# FeCo3Ge (Cmcm): setting the lattice parameter a by changing the pressure

For FeCo3Ge (Cmcm), the pressure is changed until the lattice parameter a is 3.96 Å, within 0.01 Å. All runs are done with r2SCAN in the unnamed plane-wave code. Only the values 0, 2, 4 and 6 GPa can be sampled in the calculations.

The starting point is 2 GPa. It gives 3.99 Å. The value is too high at this point. We moved to 4 GPa, since pressure usually shortens the lattice parameters. The new value is 3.98 Å. Not far enough yet. Continuing in the same direction, the run at 6 GPa gives 3.96 Å. With 3.96 Å at 6 GPa, the target of 3.96 Å is met. In total, three runs were made.